The task is to find, among 12 crystals of space group Pm that contain sulfur, a crystal whose band gap is 1.59 eV to within 0.08 eV. Each candidate is calculated separately using GPAW with PBE.

Before choosing, I collected the formation energy of each candidate from earlier calculations, as shown in the following table.

```
candidate,formation energy (eV/atom)
BaTiSO2,-2.51
HfMoS5,-0.59
Cd3HgSb4S8Cl4,-0.55
Cd3HgS4,-0.54
TiMoS5,-0.47
ZnCu3Se3S,-0.25
Mg4Te2SeS,-1.07
MgZn3SeS3,-0.93
Cd2SeS,-0.64
Mg5ZnSe5S,-1.17
ZrMoS5,-0.60
Mg8Te3Se2S3,-1.14
```

To choose the next candidate, I relied on earlier results for crystals of space group Pm that contain sulfur: in these, a higher formation energy mostly comes with a smaller band gap.

First I calculated ZrMoS5, and the band gap is 0.00 eV. Since the result is too low, I moved to Mg5ZnSe5S, whose formation energy is lower at -1.17 eV/atom. The result is 2.19 eV. Drawing a straight line through the two latest results suggests a formation energy of roughly -1.01 eV/atom. The closest remaining crystal is Mg4Te2SeS, at -1.07 eV/atom, which yields 1.57 eV. This meets the target: Mg4Te2SeS gives 1.57 eV, after three runs in total.